Finding the share of O replaced by S that gives WO3 (ReO3 type) the wanted mean nearest-neighbour distance

We look for the share of O replaced by S that brings the mean nearest-neighbour distance of WO3 (ReO3 type) to 2.1852 Å, to within 0.0200 Å, calculating with r2SCAN in VASP. The settings available for the runs were 0, 33.3, 66.7, 83.3 and 100 %, and no others.

We start at 66.7 %, which gives 2.1184 Å.
That is too low, and one run does not tell us which way to go, so a second run follows at 33.3 %. It gives 2.0145 Å.
From the last two runs, a linear estimate gives about 88 %. We take the nearest available setting, 83.3 %, and obtain 2.1773 Å.
The result is within the tolerance, so the search is complete after three runs in total.